At which share of Nb replaced by Mo does the lattice parameter a of Ta2Nb3WC3N3 (P31m) come to 5.086 Å, within 0.006 Å? Calculations with r2SCAN in VASP 6.6.1 answer this. Runs are available only at the following settings: 0, 33.3, 66.7 and 100 %.

Starting at 33.3 %, the calculation gives 5.157 Å.

Too high so far. To find out which way to move, a second run is done at 100 %, with a result of 5.083 Å.

That is within the tolerance of the target, so the search ends after two runs in total.